Among 8 crystals of space group F-43m, which one has a longitudinal speed of sound of 5.698 km/s? The tolerance is 0.060 km/s. Candidates are calculated one after another with PBEsol in the unnamed plane-wave code.

The table below gives the volume per atom of each candidate, taken from earlier calculations.

| candidate | volume per atom (Å³) |
|---|---|
| TaRuWMo | 15.4 |
| Ti2TaW | 16.4 |
| FeCoRuSi | 11.6 |
| TiNbRhMo | 15.3 |
| MgIn4CdO8 | 13.4 |
| MnCoOsSi | 11.9 |
| Na4WMoO8 | 13.4 |
| TaNbRuW | 15.8 |

Earlier results indicate a rule for crystals of space group F-43m. Those with a larger volume per atom mostly show a lower longitudinal speed of sound. The search relies on this rule.

We start with Ti2TaW. The calculation gives 4.607 km/s.

This is too low. A crystal with a smaller volume per atom is next: MgIn4CdO8, with 13.4 Å³. It gives 5.696 km/s.

This crystal fulfils the target of 5.698 km/s. The search is complete.